We sought the biaxial strain in the (001) plane at which the density of Ba2TiSnO6 (P4/mmm) reaches 6.650 g/cm³, within 0.020 g/cm³. The density was calculated with PBEsol in VASP 6.6.1. Only -1.2, 0, +1.2 and +2.4 % are available as settings for the runs.

The first run, at -1.2 %, gives 6.766 g/cm³. The current result is too high. Because stretching a crystal usually lowers its density, the search moved to 0 %, which gave 6.659 g/cm³. This meets the target within the tolerance. The search required two runs.